# Finding the biaxial strain in its plane at which HfSnSe2S2 (single layer) reaches a wanted work function

At which biaxial strain in its plane does the work function of HfSnSe2S2 (single layer) reach 6.19 eV, within 0.01 eV? We answer this with PBE calculations in VASP. Runs can be performed at -1.6, -0.8, 0 and +0.8 %, but not at any intermediate setting.

Our first run is at −0.8 % and gives 6.10 eV. Too low so far. To see which way to move, we add a run at +0.8 %, giving 6.21 eV. With the target between the values at −0.8 % and +0.8 %, we run at 0 % and get 6.15 eV. No available setting meets the tolerance. The neighbours 0 % and +0.8 % bracket the target of 6.19 eV, and +0.8 % comes closest at 6.21 eV. Linear interpolation puts the target near +0.53 %.